Among 12 crystals that contain cobalt, we look for one with a density of 6.724 g/cm³ within 0.200 g/cm³. PET-OMat-S calculations in UPET handle one candidate after the other.

We already know the mean atomic mass of every candidate, as the following table shows.

```
candidate           mean atomic mass (u)
FeCoNi2B4 (Pm)                     34.43
AlCoGe (P4/nmm)                    52.85
Al3Co2Ru (P4/mmm)                  49.98
Co7Ir (Fmmm)                       75.59
LaYCo6Sn4 (P6/mmm)                 88.02
AlCo5Ag6 (P3m1)                    80.74
TaCo2Rh (P4/mmm)                  100.43
Co7Ru (Cmm2)                       64.20
Co2Ni2SiGe3 (P1)                   60.15
MnFe3Co2 (P-3m1)                   56.72
AlFeCo3Pd3 (P-4m2)                 72.36
Co3Ir2Si10 (R-3m)                  56.14
```

This trend holds for crystals that contain cobalt in earlier results: as the mean atomic mass gets higher, the density mostly gets higher. It guides which candidate comes next. For AlCo5Ag6, the first candidate, the calculation yields 9.017 g/cm³. Too high, so we choose Co2Ni2SiGe3, whose mean atomic mass is lower at 60.15 u. Its result is 7.645 g/cm³. A straight line through the last two results puts the target at a mean atomic mass of about 46.33 u. Among the remaining candidates, Al3Co2Ru comes nearest (49.98 u), and it gives 6.741 g/cm³. This crystal meets the target, and the search ends.